A search through crystals that contain lutetium for a given volume per atom

The task is to pick out, among 13 crystals that contain lutetium, one with a volume per atom of 17.73 Å³, within 0.50 Å³. Each candidate is calculated in turn with r2SCAN in GPAW 26.7.0.

For every candidate, the mean atomic mass is known in advance and given in the following table.

```
candidate,structure,mean atomic mass (u)
Lu2Pd2Sn,P4/mbm,136.30
LuGa3,Cu3Au type,96.03
LaLuAl2O6,R32,46.38
LuScO3,P3m1,53.58
LuYSi2O7,C2,39.28
Lu2Pd2Pb,P4/mbm,154.00
LuScAl2O6,Fm-3m,36.99
LuIn3,Cu3Au type,129.86
LaLuB4C4,P4/m,40.52
LuCd,CsCl type,143.69
LaLuO3,cubic perovskite,72.38
LuAuSn,half-Heusler,163.55
LuAl3,Cu3Au type,63.98
```

Among crystals that contain lutetium, the mean atomic mass and the volume per atom tend to rise together in earlier results, so a higher mean atomic mass points to a larger volume per atom. This helps decide where to look. For LuYSi2O7, the first crystal tried, the result is 12.84 Å³. The result falls short, which calls for a crystal with a higher mean atomic mass. The choice falls on LaLuO3, at 72.38 u, and the calculation gives 15.05 Å³. The value lies below the target. A higher mean atomic mass is needed, and LuGa3, with 96.03 u, gives 18.02 Å³. The result sits close enough to the target to settle the matter, and the search ends with this crystal after three runs.